Using VASP with PBEsol, we search for the share of La replaced by Y at which LaCd (CsCl type) has a density of 7.26 g/cm³, to within 0.03 g/cm³. Runs can be done at 0, 33.3, 66.7 and 100 %, but not at any setting in between or beyond.

A first calculation at 66.7 % yields 6.85 g/cm³. Since the result is too low and the direction is not yet known, we make a second run at 100 %. The result is 6.66 g/cm³. That moved away from the target, so we turn around and try 0 %, which gives 7.25 g/cm³. That is close enough to the target of 7.26 g/cm³, so the search ends after three runs.